## Searching films with (110) faces that contain germanium for a wanted surface energy

We search 12 films with (110) faces that contain germanium for a surface energy of 2.02 J/m², within 0.06 J/m², using PBEsol calculations in Quantum ESPRESSO, one candidate after another.

Earlier calculations give the mean nearest-neighbour distance of each candidate, listed in the table below.

| candidate | crystal structure | film | mean nearest-neighbour distance (Å) |
|---|---|---|---|
| RuGe(110) | CsCl type | 10.6 Å | 2.544 |
| MnNi2Ge(110) | Heusler | 8.1 Å | 2.434 |
| CoNiSiGe(110) | Pmm2 | 8.9 Å | 2.314 |
| SiGeO4(110) | C222_1 | 5.0 Å | 1.661 |
| LaNi2SiGe(110) | I4mm | 4.1 Å | 2.370 |
| Na2ZnGeO4(110) | C222_1 | 10.9 Å | 1.898 |
| NiPtSiGe(110) | P4mm | 9.4 Å | 2.396 |
| Zn2GeO4(110) | I-42d | 7.6 Å | 1.807 |
| HfPtGe(110) | half-Heusler | 4.3 Å | 2.552 |
| ZrPtGe(110) | half-Heusler | 10.8 Å | 2.588 |
| ZrTiSi2Ge2(110) | F222 | 4.3 Å | 2.543 |
| Ni2SiGe(110) | Pmc2_1 | 8.7 Å | 2.278 |

Among films with (110) faces that contain germanium, earlier results show that a larger mean nearest-neighbour distance mostly goes with a higher surface energy. We use this to choose the next candidate. The first candidate is Zn2GeO4(110), with a surface energy of 0.92 J/m². The result is too low, so the search moves to a larger mean nearest-neighbour distance. For ZrTiSi2Ge2(110), with 2.543 Å, the value is 1.43 J/m². Too low. A larger mean nearest-neighbour distance is needed, so ZrPtGe(110) (2.588 Å) is next, giving 2.12 J/m². Too high. A smaller mean nearest-neighbour distance is needed, so RuGe(110) (2.544 Å) is next, giving 1.52 J/m². With the value below the target, HfPtGe(110) is chosen for its larger mean nearest-neighbour distance of 2.552 Å. It yields 1.99 J/m². Here the search ends, since this is the crystal we wanted.